Selecting from crystals that contain magnesium by elastic constant C11

The aim is to find which of 14 crystals that contain magnesium has an elastic constant C11 of 236 GPa, within 8 GPa. The elastic constant C11 is calculated for one candidate at a time with PET-OMat-S in UPET.

The table lists the mean nearest-neighbour distance of each candidate, taken from earlier calculations.

| candidate | structure | mean nearest-neighbour distance (Å) |
|---|---|---|
| GdMgCo4 | F-43m | 2.620 |
| MgAl2O4 | spinel | 1.941 |
| Mg6Zn2CN | P4/mmm | 2.337 |
| Na4Mg2CS2 | P4/mmm | 2.606 |
| Mg4VN4 | P-43m | 2.061 |
| Mg5In3 | P3m1 | 3.151 |
| Mg3Cd3SeS5 | P3m1 | 2.517 |
| Mg2HgTe3 | I-4m2 | 2.830 |
| MgZn3Se4 | P-4m2 | 2.503 |
| MgCuBiBr | P4/mmm | 2.731 |
| Mg3TeSe2 | P-3m1 | 2.814 |
| MgHg5Te3Se3 | P3m1 | 2.749 |
| MgHfAs2 | I-42d | 2.612 |
| MgCuN | half-Heusler | 2.228 |

The candidates are crystals that contain magnesium. For such crystals that contain magnesium, earlier results link a larger mean nearest-neighbour distance with a lower elastic constant C11 in most cases. The choice relies on this link.

Mg3Cd3SeS5 is calculated first and gives 77 GPa. Below target. Next is MgAl2O4, chosen for its smaller mean nearest-neighbour distance (1.941 Å), with the result 265 GPa. On a linear estimate, the target corresponds to a mean nearest-neighbour distance of about 2.030 Å. Among the candidates not yet tried, Mg4VN4 is closest with 2.061 Å. Its result is 239 GPa. This is within the tolerance. The search ends after three runs with this crystal.